# Finding the strain along [010] under uniaxial stress that sets the uniaxial stress of Ba2Bi2Se3O2 (C2/m)

We wish to know the strain along [010] under uniaxial stress at which the uniaxial stress of Ba2Bi2Se3O2 (C2/m) comes to 0.512 GPa, give or take 0.100 GPa. Calculations with PET-MAD-S 1.6, carried out in UPET, will settle the question. We are restricted to the settings -1.5, -0.75, +0.75 and +1.5 %, since runs are possible at these and at no others.

The first run, at −1.5 %, gives −0.983 GPa.

It is known that more stretching needs more tensile stress. With the present result too low, that points us towards −0.75 %, and the calculation there gives −0.482 GPa.

A linear estimate from the last two runs puts the target at roughly +0.74 %. The nearest setting we can use is +0.75 %, and there the result is 0.486 GPa.

This meets the target of 0.512 GPa within the tolerance, and the search ends after three runs.